Among 8 crystals of space group R-3m that contain carbon, one with a density of states near the Fermi level of 0.44 states/eV per atom within 0.01 states/eV per atom is the goal. We compute the density of states near the Fermi level candidate by candidate with PBEsol in Elk. The structures we use had previously been relaxed with a different method, r2SCAN. For every candidate, the mean atomic mass is available beforehand and appears in the table below.

| candidate | mean atomic mass (u) |
|---|---|
| ZrNbC2 | 52.04 |
| Zr2C | 64.82 |
| Zr5C2N3 | 52.22 |
| TiNbC2 | 41.20 |
| Ta2C | 124.64 |
| Hf2C | 123.00 |
| TiVC2 | 30.71 |
| ScNbC2 | 40.47 |

Earlier results indicate that, within crystals of space group R-3m that contain carbon, the density of states near the Fermi level is mostly higher where the mean atomic mass is higher. This trend guides the selection. A calculation for Ta2C, the first candidate, yields 0.63 states/eV per atom. Too high, so we pick a crystal with a lower mean atomic mass. The choice is Zr2C, at 64.82 u, which gives 0.55 states/eV per atom. To bring the result down, the next candidate is ScNbC2, whose mean atomic mass of 40.47 u is lower. It gives 0.16 states/eV per atom. A straight line through the last two results puts the target at a mean atomic mass of about 57.95 u. Of the candidates left, Zr5C2N3 comes nearest with 52.22 u, and it gives 0.25 states/eV per atom. The search finds no crystal that meets the target. Its rule and the data collected so far limit the mean atomic mass of the wanted crystal to the range from 52.22 u to 64.82 u, but the list of untried candidates contains none in that range. Zr2C gives the nearest value, 0.55 states/eV per atom.